For LiGaO2 (Pna2_1) we set out to find the biaxial strain in the (010) plane at which its strain normal to the plane reaches −0.73 %, within 0.08 %, by calculation with PBE in VASP 6.6.1. Our runs are restricted to -1, -0.5, +0.5 and +1 %, which means any answer must come from among these points.

The first run, at +0.5 %, gave −0.40 %.

The value obtained so far was too high, and since a crystal that is stretched in a plane usually gets thinner across it, the search moved to +1 %, which gave −0.78 %.

This lies within the tolerance, so the search ended here after two runs.

Exactly −0.73 % would, on interpolating between the runs, be reached at about +0.934 %.